**Finding the share of Ag replaced by Pt that gives TaAg4 (I4/m) the Young's modulus we want**

For TaAg4 (I4/m), we look for the share of Ag replaced by Pt that brings the Young's modulus to 195.1 GPa, within 8.0 GPa. Each run uses r2SCAN in the unnamed plane-wave code. The settings we can actually compute are 0, 25, 50, 75 and 100 %, and that is the full list.

Running first at 75 %, we get 227.5 GPa. We need a lower value but can't tell the direction from one run, so we check 50 %. It gives 193.6 GPa. Close enough: the result sits within the tolerance, so the search ends here. Reading between the runs, we'd reach exactly 195.1 GPa at about 51.1 %.